For PrMg (CsCl type), the aim was to find the strain along [110] under uniaxial stress at which the transverse strain reaches 0.4 %, to within 0.1 %. The calculations were made with SevenNet-0 in SevenNet. Please keep in mind that the runs are restricted to -2, -1, +1 and +2 %.

At +2 %, the first calculation gave -0.7 %. With the result too low, I relied on the fact that a crystal that is stretched in one direction usually shrinks across it. That points towards +1 %, which gave -0.3 %. Drawing a straight line through the last two results, one arrives at about -0.8 %. The closest setting available is -1 %, and it gave 0.4 %. As this is within the tolerance, no further runs were needed. The search took three runs in total.